## TaAgO3 (cubic perovskite): finding the right biaxial strain in the (001) plane for a target volume per atom

Take TaAgO3 (cubic perovskite). Which biaxial strain in the (001) plane gives it a volume per atom of 12.01 Å³, to within 0.03 Å³? We'll find out by running LDA in SIESTA. We can't pick any setting we like. We can run at -3, -2, -1 and 0 %, and only there.

We start at -3 %. That gives 11.47 Å³. So far the value is too low. We know that stretching a crystal usually gives it more volume. So the next setting is -2 %. It gives 11.65 Å³. Draw a straight line through the last two runs. It hits the target at about 0.0 %. The nearest setting we can use is 0 %. There we get 12.01 Å³. That is close enough to 12.01 Å³. The search is done after three runs.